The objective is a density of 3.86 g/cm³ for ZnCd2Cl6 (C2/m), to within 0.01 g/cm³, by adjusting the biaxial strain in the (010) plane. Each run is a PBE+D3(BJ) calculation in Quantum ESPRESSO 7.5. Calculations are available only at the following settings: -0.8, 0, +0.8 and +1.6 %.

The first run, at 0 %, gives 3.89 g/cm³. At this stage the result is too high. It is known that stretching a crystal usually lowers its density. The search therefore moves to +1.6 %, where the value is 3.80 g/cm³. A straight line through the last two runs reaches the target at about +0.53 %. The nearest available setting is +0.8 %, which gives 3.85 g/cm³. This meets the tolerance, and the search is complete after three runs.